# Adjusting biaxial strain in the (100) plane to reach a target density for Fe3NiB4 (Pmn2_1)

Which biaxial strain in the (100) plane gives Fe3NiB4 (Pmn2_1) a density of 7.092 g/cm³, within 0.008 g/cm³? Each run is a PBEsol calculation in VASP. Runs are limited to 0, +0.75, +1.5 and +2.25 %.

Run 1 at 0 % yields 7.253 g/cm³. The last result is too high, and stretching a crystal usually lowers its density. The next run therefore uses +1.5 % and gives 7.144 g/cm³. A straight line through the last two runs reaches the target at about +2.22 %. Nearest available setting: +2.25 %, giving 7.089 g/cm³. This is within the tolerance, so the search ends.